Target strain normal to the plane of ZnCdBi4O12 (Pm) and the biaxial strain in the (100) plane that yields it

This section determines the biaxial strain in the (100) plane that gives ZnCdBi4O12 (Pm) a strain normal to the plane of −1.274 %, within 0.100 %, from PBE calculations in VASP. The available settings are limited to -1.6, -0.8, +0.8 and +1.6 %.

Our starting point is −1.6 %, with a result of 1.296 %. We know that a crystal that is stretched in a plane usually gets thinner across it. As the present value is too high, the search continues with −0.8 % and obtains 0.651 %. From a straight line through the two most recent runs, the target lies at roughly +1.59 %. At +1.6 %, the closest available setting, we find −1.258 %. This value is within the tolerance, which ends the search.